## The effective hole mass across crystals that contain scandium and a match to the target

I went looking among 9 crystals that contain scandium for one with an effective hole mass of 1.529 mₑ (tolerance 0.020 mₑ), running VASP with PBEsol on one candidate after another.

From earlier calculations, the band gap of each candidate is already known:

```
candidate,band gap (eV)
ScBSF4 (F-43m),1.9
ScTaSn2O6 (Pmm2),1.9
YSc2Al2N5 (R-3m),0.3
Sc3SbTe5Se (Cm),0.5
Sc2In2BN5 (R3m),0.9
YSc4InN6 (C2/m),0.7
Sc2AlGa3P3N3 (Cm),1.3
ScAlP2 (P-4m2),0.9
ScCuSe2 (R-3m),0.7
```

Among crystals that contain scandium, a larger band gap has mostly gone with a larger effective hole mass in earlier results. I let that steer which candidate to try. The first crystal I calculated was Sc3SbTe5Se, which gave 0.347 mₑ. As the last result was too low, the search moved to a larger band gap and took ScBSF4 (1.9 eV), giving 1.515 mₑ. So this is the crystal I was looking for, and I stopped after two runs.